# Control of the mean nearest-neighbour distance of YNiSb (half-Heusler) by the pressure

At which pressure does the mean nearest-neighbour distance of YNiSb (half-Heusler) reach 2.706 Å, within 0.002 Å? PBEsol calculations in SIESTA 5.4.2 answer this. Calculations are available only at the following settings: 0, 1.5, 3 and 4.5 GPa.

At 0 GPa, the first run yields 2.719 Å.

It is known that pressure usually brings the atoms closer together. As the value is too high, the search moves to 1.5 GPa and obtains 2.706 Å.

With this value inside the tolerance, the search is complete after two runs.